Which of the crystals that contain hafnium has the wanted formation energy?

Among 12 crystals that contain hafnium, which one reaches a formation energy of −2.373 eV/atom within 0.100 eV/atom? The formation energy is calculated for a single candidate at a time, using PBE in GPAW.

Earlier calculations provide the mean nearest-neighbour distance of every candidate. We collect them in the following table.

```
candidate           mean nearest-neighbour distance (Å)
HfTiC2 (Pmmn)                                      2.22
Zr2HfGeO8 (P1)                                     1.96
Hf2PN (R-3m)                                       2.39
HfW2Mo3C6 (P3m1)                                   2.20
ZrHfPb2O6 (P4/mmm)                                 2.26
Hf2TiWO8 (C2/m)                                    2.02
HfTaVC3 (C2/c)                                     2.18
HfTa6NbSi8 (Amm2)                                  2.67
HfTiPb2O6 (Pmm2)                                   2.05
HfV2C3 (C2/m)                                      2.13
HfFeCo3Ni3 (P4mm)                                  2.51
HfSi2SnO8 (I-4m2)                                  1.73
```

Among crystals that contain hafnium, a larger mean nearest-neighbour distance has mostly gone together with a higher formation energy in earlier results. This helps us decide which candidate to try.

We start with HfTiC2, which gives −0.883 eV/atom. That is too high, so next comes a crystal with a smaller mean nearest-neighbour distance: Zr2HfGeO8, whose mean nearest-neighbour distance is 1.96 Å. It gives −2.957 eV/atom. Drawing a straight line through the last two points, we expect the target at a mean nearest-neighbour distance of roughly 2.03 Å. Hf2TiWO8, with 2.02 Å, is nearest among those left. Its result is −2.832 eV/atom. Too low, so we move to a larger mean nearest-neighbour distance and try HfV2C3 (2.13 Å). Its result is −0.541 eV/atom. A straight line through the last two results puts the target at a mean nearest-neighbour distance of about 2.04 Å. Of the candidates left, HfTiPb2O6 comes nearest (2.05 Å), and it gives −2.384 eV/atom. The value agrees with the target within the tolerance, and the search is complete after five runs.